For Mg2Zn3O5 (Imm2), we want to find the strain along [100] under uniaxial stress at which the uniaxial stress comes to 2.2 GPa, within 0.2 GPa. We answer this with calculations using PBEsol in VASP. It helps to know from the start that runs are possible only at -2, -1, +1 and +2 % and at no setting in between.

We begin at +1 %. This first run gives 1.1 GPa. Let us use what we know from physics. The current value is too low, and more stretching needs more tensile stress. That points us toward +2 %, and the calculation gives 2.2 GPa. This is within the tolerance, so we stop. In total the search needed two runs.